Which of the 13 films with (11-20) faces has a surface energy within 0.080 J/m² of 1.707 J/m²? I calculated the candidates in turn with PBE, using the unnamed code. The table below gives the mean nearest-neighbour distance of the candidates, taken from earlier calculations.

```
candidate,crystal structure,film,mean nearest-neighbour distance (Å)
MoP(11-20),NiAs type,12.9 Å,2.40
Si4Ge2SnC3(11-20),R3m,5.3 Å,2.02
TiNbInC(11-20),P-6m2,4.7 Å,2.29
Co3Ge2(11-20),P-6m2,3.9 Å,2.41
AlIn4Sb3N2(11-20),R3m,4.1 Å,2.34
Ga2InSbAs2(11-20),P3m1,8.6 Å,2.54
NbMoN2(11-20),P3m1,4.4 Å,2.07
ZnSiBi2(11-20),R3m,6.8 Å,2.66
GaInSb2(11-20),P3m1,9.1 Å,2.72
Ga5As2P3(11-20),R3m,4.0 Å,2.34
MgS2(11-20),R-3m,4.0 Å,2.22
Al3In2Sb5(11-20),R3m,4.5 Å,2.69
AlInSbAs(11-20),P3m1,19.7 Å,2.58
```

Earlier results for films with (11-20) faces show that those with a larger mean nearest-neighbour distance mostly have a lower surface energy, and this is used to guide the choice of candidates.

Starting with Al3In2Sb5(11-20), the result is 0.361 J/m². Too low, so TiNbInC(11-20) was next, as its mean nearest-neighbour distance of 2.29 Å is smaller. The result was 2.083 J/m². A linear estimate from the last two results points to a mean nearest-neighbour distance near 2.38 Å. The closest remaining candidate is MoP(11-20), at 2.40 Å, which gives 1.683 J/m². This crystal is accordingly the one that was being looked for, and no further candidates need to be examined.